Among 13 crystals of space group I-4m2 that contain selenium, one with a density of 4.665 g/cm³ (tolerance 0.100 g/cm³) is sought. Each candidate is calculated separately, PBEsol in VASP 6.6.1.

Known mean atomic mass of each candidate:

<table>
<tr><th>candidate</th><th>mean atomic mass (u)</th></tr>
<tr><td>MgCd4Te3Se2</td><td>101.47</td></tr>
<tr><td>Zn3Hg2SeS4</td><td>80.45</td></tr>
<tr><td>Cd5Te3Se2</td><td>110.28</td></tr>
<tr><td>Zn3SeS2</td><td>56.54</td></tr>
<tr><td>Zn2CdSeS2</td><td>64.38</td></tr>
<tr><td>Be8Se5S3</td><td>35.20</td></tr>
<tr><td>RbCd2AsSe</td><td>92.84</td></tr>
<tr><td>Mg7Se2S5</td><td>34.88</td></tr>
<tr><td>InGeSbSe4</td><td>89.30</td></tr>
<tr><td>Cd2HgSeS2</td><td>94.75</td></tr>
<tr><td>Cd4HgSe5</td><td>104.51</td></tr>
<tr><td>Mg2HgTe2Se</td><td>97.23</td></tr>
<tr><td>Zn2HgSe2S</td><td>86.89</td></tr>
</table>

For crystals of space group I-4m2 that contain selenium, earlier results link mean atomic mass and density: where the mean atomic mass is higher, the density is mostly higher as well. This sets the order of the search. Starting with Zn2CdSeS2: 4.849 g/cm³. Too high, so a crystal with a lower mean atomic mass is next: Zn3SeS2 (mean atomic mass 56.54 u). It gives 4.635 g/cm³. This crystal meets the target within the tolerance. The search stops here.